The biaxial strain in the (001) plane is sought at which the minimum direct gap of SiO2 (rutile) reaches 7.234 eV, within 0.030 eV. This is answered by calculations with HSE06@PBE in GPAW 26.7.0. Before these calculations, the structures had been relaxed with PBE. No settings other than -1.5, -0.75, 0, +0.75 and +1.5 % can be used for the runs.

First, 0 % is tried. It gives 7.158 eV. The value is too low. Which way to go cannot be told from one run. A second run at -0.75 % gives 7.284 eV. No setting meets the tolerance. The target of 7.234 eV lies between the results of -0.75 % and 0 %, which are neighbours among the available settings. Neither result is close enough. The nearest is obtained with -0.75 %, at 7.284 eV. A straight line between the two results reaches the target at about -0.45 %.